Finding the right biaxial strain in the (001) plane for a chosen volume per atom in Ta4Nb4SiCN4 (C222)

The goal is a volume per atom of 12.78 Å³ for Ta4Nb4SiCN4 (C222), give or take 0.03 Å³. The question is what biaxial strain in the (001) plane gets there. We use PBEsol calculations in VASP to find out. Runs were possible at a fixed set of settings only. These were -4.5, -3, -1.5 and 0 %.

At −3 %, the calculation gives 12.34 Å³.

The search tries −1.5 % next and gets 12.56 Å³. The reason for this choice is simple. The value was too low, and stretching a crystal usually gives it more volume.

Fitting a straight line to the last two runs gives about 0.0 %. So the next run is at 0 %. It gives 12.78 Å³.

This is close enough to the target of 12.78 Å³. The search stops after three runs.